Calculations with HSE06@PBE in GPAW were performed for one candidate at a time, to identify which of 9 crystals of space group I-4 that contain phosphorus has a minimum direct gap of 1.9 eV within 0.2 eV. The calculations used crystal structures that had been relaxed with PBE. For all candidates, the mean atomic mass is already known and is given in the following table.

```
candidate   mean atomic mass (u)
In5AsP4                     77.3
KGe2BiP4                    64.7
LiCdPO4                     30.6
AlGa4P5                     46.1
Al4As3PO16                  25.8
GaPSe4                      69.4
NaGe2BiP4                   62.6
BeCdSi2P4                   37.7
LiAlSn2P4                   49.4
```

Within crystals of space group I-4 that contain phosphorus, earlier results link a higher mean atomic mass to a smaller minimum direct gap in most cases. The candidates were chosen on this basis. Starting with KGe2BiP4, the minimum direct gap comes out as 0.9 eV. The result is too low. The next candidate, LiAlSn2P4, has a lower mean atomic mass (49.4 u) and gives 1.8 eV. The result matches the target of 1.9 eV within the tolerance, so this is the crystal sought.